The aim is to find the biaxial strain in the (10-10) plane at which the volume per atom of ZnS (P6_3mc) reaches 18.50 Å³, within 0.04 Å³, using r2SCAN+D3(BJ) calculations in the unnamed plane-wave code. Runs are possible only at the following settings: -3.6, -2.4, -1.2 and 0 %.

Starting at 0 %, the calculation gives 19.27 Å³. Our value at this stage is too high, and stretching a crystal usually gives it more volume. The next setting is therefore -1.2 %, with a result of 19.00 Å³. From the last two runs, a straight line puts the target at about -3.4 %. Closest to that is -3.6 %, with a result of 18.48 Å³. Being within the tolerance, this result concludes the search.

Listed here, in the order they were made, are all the runs covered in this report.

```
strain (%)  volume per atom (Å³)
0                          19.27
-1.2                       19.00
-3.6                       18.48
```